## Finding the strain along [001] under uniaxial stress at which Ni5Pt (Cmmm) reaches a chosen uniaxial stress

Calculations with MACE-MPA-0 in MACE are used to find out which strain along [001] under uniaxial stress brings the uniaxial stress of Ni5Pt (Cmmm) to −3.1 GPa, to within 0.3 GPa. Calculations can only be carried out at the following settings: -2, -1, +1 and +2 %.

Starting at −1 %, the calculated value is −1.6 GPa.

Because more stretching needs more tensile stress, and the value at this point is too high, it makes sense to move to −2 %. This run gave −3.1 GPa. The result is within the tolerance, so the search is complete after two runs.